Finding the share of Se replaced by S that gives HfSe2 (CdI2 type) a target lattice parameter a

Using rev-vdW-DF2 in CP2K, I searched for the share of Se replaced by S that gives HfSe2 (CdI2 type) a lattice parameter a of 3.616 Å, within 0.004 Å. I can give results for 0, 16.7, 50, 83.3 and 100 % only, since these are the settings at which runs are possible.

I start at 0 %, which gives 3.738 Å. At the extreme setting used first, the computed value is too high. The remaining settings lie on a single side, and 16.7 % is taken next. It gives 3.715 Å.

A linear estimate from the last two runs puts the target near 89 %, so I run at 83.3 %, the closest available setting. It gives 3.624 Å. That moved in the right direction but fell short, so the next run is at 100 %, further on, with 3.602 Å. The search ends without a match. The target, 3.616 Å, falls between the results for the neighbouring settings 83.3 % and 100 %, and neither result is within the tolerance. My best run is 83.3 %, with 3.624 Å. A linear estimate between the two gives about 89 %.